A target band gap among crystals that contain selenium

Which of 13 crystals that contain selenium has a band gap of 2.17 eV, within 0.07 eV? We calculate the band gap for one candidate at a time, using PBE0@PBE in GPAW. Before these calculations, each structure had been relaxed with LDA. We start from what is known. The following table lists the mean atomic mass of each candidate.

```
candidate    structure  mean atomic mass (u)
Zn2SeS             R3m                 60.45
Zn5CdHg2Se8         Pm                 92.02
SiGeSe2S2           P1                 53.80
SiGe3Se4S4          P1                 57.51
Zn3CdSe3S          R3m                 72.19
SrSeS               Cc                 66.22
Si3GeSe4S4          P1                 50.08
K2SeO           P6_3mc                 43.29
Hg2GeSe4           I-4                112.81
Bi2SeO2         I4/mmm                105.79
Li2Bi2Se3S        Imm2                 87.60
NaAlSeS            R3m                 40.25
ZnCd2Te2Se        Imm2                104.06
```

For crystals that contain selenium, earlier results suggest a pattern. Where the mean atomic mass is higher, the band gap is mostly smaller. We let this guide the search.

The first candidate is SrSeS, which gives 2.47 eV. We are above the target, so the next crystal should have a higher mean atomic mass. Zn3CdSe3S fits, with 72.19 u, and gives 3.02 eV. The result for Zn3CdSe3S moved away from the target, against the rule of thumb. So the mean atomic mass is not all that matters. The search goes on. We are above the target, so the next crystal should have a higher mean atomic mass. ZnCd2Te2Se fits, with 104.06 u, and gives 2.18 eV. This crystal meets the target of 2.17 eV. The search took three runs.